Which of 13 crystals that contain antimony has a mean nearest-neighbour distance of 2.565 Å, within 0.030 Å, is determined by calculating the mean nearest-neighbour distance of one candidate at a time with PBE in GPAW. The mean atomic mass of each candidate is already known and is listed below.

| candidate | structure | mean atomic mass (u) |
|---|---|---|
| AlGaSbAs | P3m1 | 73.3 |
| ScVSbP | P6_3mc | 62.2 |
| Ga2InSbP2 | P3m1 | 73.0 |
| Al2Ga2InSbAs4 | Cm | 73.0 |
| LaSb | rock salt | 130.3 |
| Al4SbAs3 | Pmm2 | 56.8 |
| AlSb | rock salt | 74.4 |
| Al3SbAsP | P3m1 | 51.4 |
| Al5Sb2AsP2 | P1 | 51.5 |
| In4SbAs2P | Pm | 95.2 |
| GeSb | rock salt | 97.2 |
| InSb | C2/m | 118.3 |
| Sn4SbAs3 | Pm-3m | 102.7 |

The selection relies on a trend seen in earlier results for crystals that contain antimony: a higher mean atomic mass mostly accompanies a larger mean nearest-neighbour distance.

The search begins with Al4SbAs3, which gives 2.511 Å. This is below the target, so a crystal with a higher mean atomic mass is taken next: ScVSbP, with a mean atomic mass of 62.2 u. It gives 2.524 Å. A straight line through the last two results places the target at a mean atomic mass of about 79.2 u. Of the remaining candidates, AlSb comes closest, at 74.4 u, and gives 2.875 Å. This is above the target, so a crystal with a lower mean atomic mass is taken next: Ga2InSbP2, with a mean atomic mass of 73.0 u. It gives 2.509 Å. Since the value falls short of the target, the search moves to a higher mean atomic mass and takes AlGaSbAs (73.3 u). Its result is 2.549 Å. This meets the target within the tolerance, and the crystal sought is thus identified.